## Search over biaxial strain in the (0001) plane for a chosen effective electron mass of La2Te2S (R-3m)

The effective electron mass of La2Te2S (R-3m) depends on the biaxial strain in the (0001) plane, and r2SCAN+D4 runs in VASP are used to find where it reaches 0.546 mₑ, within 0.010 mₑ. The set of permitted settings is limited to -3, -1.5, 0, +1.5 and +3 %.

Starting at +3 %, the run returns 0.776 mₑ. With the first run at an end of the range and its value too high, only one direction is left to explore. The workflow continues with +1.5 %: 0.681 mₑ. A straight line through the last two runs reaches the target at about -0.6 %. The nearest available setting is 0 %, which gives 0.606 mₑ. The last two runs define a straight line that meets the target at about -1.2 %. The nearest possible setting, -1.5 %, yields 0.545 mₑ. With this result inside the tolerance, the workflow finishes after four runs.